## Searching among indium-doped crystals for a target change in volume per atom

To find which of 10 indium-doped crystals reaches a change in volume per atom of 4.1 % within 0.2 %, the candidates are calculated one by one with PBEsol in VASP.

Listed in the following table is the distance to the site's neighbours of each candidate, as obtained in earlier calculations.

```
candidate,crystal structure,defect,mean distance to neighbours (Å)
Si3Sn3N8,P-6,"In-doped, cell of 28 atoms",2.0838
TiNF,I4_1md,"In-doped, cell of 30 atoms",2.1282
Al7Cu,C2/m,"In-doped, cell of 24 atoms",2.8837
MgSe,zinc blende,"In-doped, cell of 54 atoms",2.7293
Si3SnO8,C2,"In-doped, cell of 24 atoms",2.0128
GePbTeS,R3m,"In-doped, cell of 28 atoms",2.7063
TiSn3S8,R-3m,"In-doped, cell of 24 atoms",2.6198
SrSnO3,Imma,"In-doped, cell of 30 atoms",2.1343
MgCdO2,P-4m2,"In-doped, cell of 32 atoms",2.0927
Si5Sn,I-4m2,"In-doped, cell of 30 atoms",2.5427
```

Within indium-doped crystals, earlier results show that the change in volume per atom is mostly smaller where the distance to the site's neighbours is larger. This tendency guides the selection.

With In-doped Si3SnO8 as the first candidate, the result is 7.3 %.

Since the value is too high, a crystal with a larger distance to the site's neighbours is chosen next. This is In-doped TiSn3S8, with 2.6198 Å, and it gives −0.2 %.

To bring the value up, the next candidate is In-doped Si3Sn3N8, whose distance to the site's neighbours is smaller at 2.0838 Å. The result is 4.1 %.

Since the result is close enough to the target of 4.1 %, this is the crystal sought, found after three runs.